**Biaxial strain in the (001) plane required for a given density of Hf2SiGeO8 (I-4)**

This section determines the biaxial strain in the (001) plane for which the density of Hf2SiGeO8 (I-4) is 8.012 g/cm³ within 0.007 g/cm³. All runs use r2SCAN in VASP 6.6.1. Runs are available at 0, +0.5, +1 and +1.5 % and at no intermediate or further settings.

A first run at 0 % results in 8.147 g/cm³.

The result so far is too high. Since stretching a crystal usually lowers its density, the next run used +1 %, which gave 8.057 g/cm³.

The straight line through the two most recent results crosses the target at about +1.50 %. At +1.5 %, the nearest setting available, the result is 8.011 g/cm³.

Since this is close enough to 8.012 g/cm³, the search is complete.